### Search over biaxial strain in the (10-10) plane for a target maximum atomic spin moment of Mn4HgPb (P-6m2)

Target: a maximum atomic spin moment of 3.110 μB (within 0.009 μB) for Mn4HgPb (P-6m2). The biaxial strain in the (10-10) plane is varied and each setting is calculated with LDA in GPAW 26.7.0. Before these calculations, all structures had been relaxed with PBEsol. Calculations are available only at -2.4, -1.2, 0, +1.2 and +2.4 %.

At 0 %, the starting point, the result is 3.155 μB. The value lies above the target, and a probe at -2.4 % follows to find the direction. It returns 3.062 μB.

By linear estimate from the last two runs, the target lies near -1.2 %. The run at -1.2 %, the closest setting available, gives 3.110 μB. With this run the target of 3.110 μB is reached within the tolerance, after three runs in all.